Aim of this experiment: find, among 12 films that contain selenium, one with an electron affinity of 3.56 eV (tolerance 0.04 eV). Method: PBEsol in PySCF, one candidate after the other. We took the crystal structures from an earlier relaxation with PBE. For each candidate, the band gap is known from previous calculations, as listed here.

```
candidate	crystal structure	film	band gap (eV)
CdSe(110)	zinc blende	4.4 Å	2.0
BiSeI(010)	Pnma	8.4 Å	1.8
GeSn2Te2Se(11-20)	P3m1	8.7 Å	0.7
BaAg2SnSe4(001)	I222	8.6 Å	0.9
Pb5Se4S(010)	Immm	12.4 Å	1.0
Cs3RbAg2Au6Se6(010)	–	11 Å, Ag at the surface	0.9
KSbSe2(001)	P2/c	18.8 Å	1.0
Zn2SeS(10-10)	P6_3mc	3.4 Å	2.2
Cd2SeS(11-20)	P3m1	8.6 Å	1.7
Hg3TeSeS(11-20)	P3m1	8.9 Å	0.7
In2CdSe4(101)	I-42m	10.6 Å	0.9
CsRbAu2Se2(010)	–	11 Å, Rb at the surface	1.4
```

Earlier results for films that contain selenium show that those with a larger band gap mostly have a smaller electron affinity. This guides the choice of the next candidate.

We begin with GeSn2Te2Se(11-20). Result: 4.05 eV.

We are above the target and go to a larger band gap: the calculation for Pb5Se4S(010), with a band gap of 1.0 eV, yields 3.56 eV.

That meets the target of 3.56 eV, so the search stops with this crystal.